The question was which of 16 crystals of space group I-42m that contain selenium had a formation energy of -1.0741 eV/atom, within 0.0300 eV/atom. We calculated the formation energy one candidate at a time, with PBE in VASP. The table shows the mean nearest-neighbour distance of the candidates, as found in earlier calculations.

| candidate | mean nearest-neighbour distance (Å) |
|---|---|
| Zr3HfSe8 | 2.66 |
| Zn2InAuSe4 | 2.54 |
| MnGa2Se4 | 2.47 |
| Rb3VSe4 | 2.72 |
| BaLi2SnSe4 | 2.68 |
| Cu2HgSnSe4 | 2.50 |
| BaZrAl2Se6 | 2.66 |
| MgGa2Se4 | 2.48 |
| Zn2GaCuSe4 | 2.45 |
| ScZn2CuSe4 | 2.48 |
| Zn2InCuSe4 | 2.48 |
| LiZn2InSe4 | 2.52 |
| GaAuSe2 | 2.56 |
| MnCu2SnSe4 | 2.47 |
| Zn2AlCuSe4 | 2.45 |
| Rb3NbSe4 | 2.80 |

We relied on a trend seen in crystals of space group I-42m that contain selenium. Where the mean nearest-neighbour distance was larger, the formation energy was mostly lower. The next candidate was picked on that basis.

We started with LiZn2InSe4. It gave -0.7890 eV/atom.

Too high. The next candidate needed a larger mean nearest-neighbour distance. Zr3HfSe8 had 2.66 Å and gave -1.0776 eV/atom.

That result lay within the tolerance. This was the crystal looked for, found after two runs.